For Ti9Nb (P-6m2), we look for the pressure that brings the density to 5.07 g/cm³, within 0.03 g/cm³. Each run uses GFN1-xTB in tblite. Here the calculations cover 0, 5, 10 and 20 GPa and no other settings.

The first run, at 5 GPa, gives 5.22 g/cm³. Right now we are too high. Here the physics helps: pressure raises the density. That points us to 0 GPa, which gives 5.05 g/cm³. Close enough: the result sits within the tolerance, so the search ends here. Interpolating between our runs, exactly 5.07 g/cm³ lies at about 0.59 GPa.